### Band gap across crystals that contain zirconium: search for a target value

Goal: a band gap of 3.3 eV (tolerance 0.1 eV) among 14 crystals that contain zirconium. Method: PW91 in GPAW, one candidate per run. The crystal structures were relaxed beforehand with PBE. Known mean atomic mass of the candidates:

<table>
<tr><th>candidate</th><th>mean atomic mass (u)</th></tr>
<tr><td>KScZr2O6 (P4/mmm)</td><td>36.2</td></tr>
<tr><td>ZrNi5 (F-43m)</td><td>64.1</td></tr>
<tr><td>ZrCdCu2 (Heusler)</td><td>82.7</td></tr>
<tr><td>ZrTiPb2O6 (Pmm2)</td><td>64.9</td></tr>
<tr><td>ZrSnPb2O6 (Fm-3m)</td><td>72.0</td></tr>
<tr><td>BaZrO3 (cubic perovskite)</td><td>55.3</td></tr>
<tr><td>Zr2HfTiO8 (P-4m2)</td><td>44.7</td></tr>
<tr><td>ZrPb2O6 (C222)</td><td>66.8</td></tr>
<tr><td>ZrAu4S4 (I-42m)</td><td>111.9</td></tr>
<tr><td>ZrTiSn2O6 (P4mm)</td><td>47.3</td></tr>
<tr><td>ZrTiSn2O6 (R3m)</td><td>47.3</td></tr>
<tr><td>ZrAu2PbSe4 (Imm2)</td><td>126.0</td></tr>
<tr><td>ZrTiSi2 (Cmmm)</td><td>48.8</td></tr>
<tr><td>CaZrO3 (cubic perovskite)</td><td>35.9</td></tr>
</table>

For crystals that contain zirconium, earlier results show that a higher mean atomic mass mostly goes with a smaller band gap, and I choose the next candidate on that basis.

My first calculation was for ZrTiSn2O6 (P4mm). It gave 1.6 eV. To bring the value up, I picked CaZrO3, with a lower mean atomic mass (35.9 u), and got 3.3 eV. This crystal is the one I was looking for.